The question here is which pressure brings the lattice parameter c of ScAl2GaN4 (P-42m) to 4.5509 Å, within 0.0050 Å. We answer it with PBE calculations in GPAW 26.7.0. Runs are possible at 0, 5, 10 and 15 GPa, and at no other settings.

A first calculation at 15 GPa yields 4.5207 Å.

With the current value too low, we can use a simple physical fact. Pressure usually shortens the lattice parameters. Following this, the search moves to 10 GPa and obtains 4.5501 Å.

That is close enough, and the search ends.